Which of these 8 crystals that contain vanadium has an elastic constant C13 of 133.8 GPa, within 4.0 GPa? The elastic constant C13 is calculated for one candidate at a time with PET-OMat-S in UPET. From earlier calculations, we already know the formation energy of every candidate. The table lists them.

```json
[
  {"candidate": "V5CN4 (I4/m)", "formation energy (eV/atom)": -0.9396},
  {"candidate": "Ti6VC2N5 (R3m)", "formation energy (eV/atom)": -1.4245},
  {"candidate": "VAlSb (P3_112)", "formation energy (eV/atom)": -0.0672},
  {"candidate": "Sc7V (P-6m2)", "formation energy (eV/atom)": 0.1168},
  {"candidate": "V2AlC (R3m)", "formation energy (eV/atom)": -0.5362},
  {"candidate": "TiVMoC2 (R3m)", "formation energy (eV/atom)": -0.5093},
  {"candidate": "Ti2NbVCr2N6 (P-3m1)", "formation energy (eV/atom)": -1.0626},
  {"candidate": "V3Ni2 (I4/mmm)", "formation energy (eV/atom)": -0.1545}
]
```

The choice is guided by earlier results for crystals that contain vanadium. There, crystals with a higher formation energy mostly had a lower elastic constant C13.

We start with Ti2NbVCr2N6 and get 190.6 GPa. That is above the target. A crystal with a higher formation energy should help, so TiVMoC2 (−0.5093 eV/atom) is next, giving 139.3 GPa. That is too high, so next is a crystal with a higher formation energy. This is V3Ni2, at −0.1545 eV/atom, and it gives 135.8 GPa. That fits the target of 133.8 GPa. The crystal is found after three runs.